We want to find the strain along [001] under uniaxial stress at which Nb2O5 (C2/m) has a density of 4.432 g/cm³, give or take 0.005 g/cm³. To get there, we run r2SCAN in VASP 6.6.1. We can only run it at -1.2, 0, +1.2 and +2.4 %, so those are the settings to pick from.

The first run, at 0 %, gives 4.502 g/cm³. We know that stretching a crystal usually lowers its density. With the current value too high, the sensible next step is +2.4 %, and that gives 4.431 g/cm³. This is close enough to 4.432 g/cm³, within the tolerance, so the search is done after two runs. Between the runs, exactly 4.432 g/cm³ would fall at approximately +2.37 %, by interpolation.